Status of the search among crystals that contain tungsten for a wanted band gap

I have 11 crystals that contain tungsten to choose from, and I want one with a band gap of 1.07 eV within 0.06 eV. I compute the band gap for one candidate at a time, with HSEsol in VASP. For the structures I used geometries previously relaxed with rev-vdW-DF2.

The mean atomic mass of each candidate is already known and is listed below.

```
candidate          mean atomic mass (u)
W4Te7Se (P3m1)                    142.3
WMoTe3S (P3m1)                    115.8
W3MoTe3S5 (Pm)                     99.2
WMo3Te5Se3 (P3m1)                 112.2
WSeS (P6_3mc)                      98.3
WTe2 (P6_3/mmc)                   146.3
W3MoTeSe2S5 (Pm)                   91.1
W3MoTe2SeS5 (Pm)                   95.2
WMoSe4 (P-6m2)                     99.3
V2W2Te5Se3 (P3m1)                 112.0
PtW2Te4Se2 (P3m1)                 136.8
```

Among crystals that contain tungsten, earlier results show that a higher mean atomic mass mostly goes with a smaller band gap. I let this guide which candidate to try. The first candidate is WSeS, with a band gap of 1.41 eV. Since the result is too high, I moved to V2W2Te5Se3, whose mean atomic mass is higher at 112.0 u. The result is 0.00 eV. Drawing a straight line through the two latest results suggests a mean atomic mass of roughly 101.6 u. The closest remaining crystal is WMoSe4, at 99.3 u, which yields 1.39 eV. None of my three runs produced the crystal I was after. The results and the search rule place its mean atomic mass between 99.3 u and 112.0 u, and no untried candidate on my list has a value there. The closest was WMoSe4, with 1.39 eV.